For In (P6_3/mmc), the work function is to be brought to 4.090 eV, within 0.008 eV, by choice of thickness of a film with (0001) faces. Each run is a calculation with PBEsol in Quantum ESPRESSO. The set of settings for which results can be obtained is limited to 5.4, 8.1, 13.6 and 19 Å.

Starting at 8.1 Å gives 3.971 eV. The value lies below the target. With only one run, the direction is unknown, so 13.6 Å is tried next. It yields 3.967 eV. Since the last step increased the distance to the target, 5.4 Å is tried next. The result is 4.093 eV. The tolerance is met, so no further run is needed.